Which shear strain between [1-100] and [0001] gives SiC (P6_3mc) a band gap of 1.92 eV, within 0.01 eV? Runs with PBEsol in VASP settle it. Calculations can be done at 0, +1.2, +2.4 and +3.6 % and at no other setting.

The search starts at 0 %, with a result of 2.11 eV. Starting at the extreme setting left a value that is too high. Every remaining setting lies on one side. The next run uses +1.2 % and gives 2.07 eV. Still short of the target after a step in the right direction. At +2.4 % the result is 2.00 eV. A straight line through the last two runs reaches the target at about +3.8 %. The nearest available setting is +3.6 %, which gives 1.92 eV. This is within the tolerance of the target, so the search ends.

For reference, the runs above are listed here in the order they were done.

| strain (%) | band gap (eV) |
|---|---|
| 0 | 2.11 |
| 1.2 | 2.07 |
| 2.4 | 2.00 |
| 3.6 | 1.92 |